**Choice of biaxial strain in the (10-10) plane for a target strain normal to the plane of Mg2TiSiO6 (R3)**

Runs with PET-MAD-S 1.6 in UPET 0.3.1 determine at which biaxial strain in the (10-10) plane the strain normal to the plane of Mg2TiSiO6 (R3) comes to 1.0 %, within 0.1 %. Calculations are available only at -1.6, -0.8, +0.8 and +1.6 %.

The first run, at +1.6 %, gives −0.9 %. The current value is too low, and a crystal that is stretched in a plane usually gets thinner across it. The search therefore moves to +0.8 %, which yields −0.5 %. A straight line through the last two runs reaches the target at about −2.20 %. The nearest available setting, −1.6 %, gives 1.0 %. The result is within tolerance, which ends the search after three runs.